Problem: at which biaxial strain in the (0001) plane does the strain normal to the plane of TaN (WC type) reach −1.2 %, to within 0.2 %? We answer this with MACE-MPA-0 calculations in MACE 0.3.16. Keep in mind that calculations are available only at -2.4, -1.2, +1.2 and +2.4 %, so the answer has to be one of these settings.

The calculation at +1.2 % comes out at −0.7 %. So far the result is too high. Recall that a crystal that is stretched in a plane usually gets thinner across it. Following that, we try +2.4 % next and obtain −1.3 %. That is close enough to the target of −1.2 %, and the search ends after two runs. If we interpolate between the runs, we expect precisely −1.2 % at about +2.20 %.